Target lattice parameter c for Ni3Ag3Sn2 (P4mm): search over pressure

For Ni3Ag3Sn2 (P4mm), the pressure giving a lattice parameter c of 7.480 Å within 0.005 Å is located by calculations with PBEsol in VASP 6.6.1. Runs can be performed at 0, 2, 4 and 6 GPa, and at no other setting.

Run 1 is made at 0 GPa and gives 7.555 Å. It is known that pressure usually shortens the lattice parameters. As the value was too high, the search moved to 2 GPa, and the result was 7.517 Å. A straight line through the last two runs reaches the target at about 3.9 GPa. The nearest available setting is 4 GPa, which gives 7.479 Å. The result agrees with the target of 7.480 Å within the tolerance, so no further runs were made.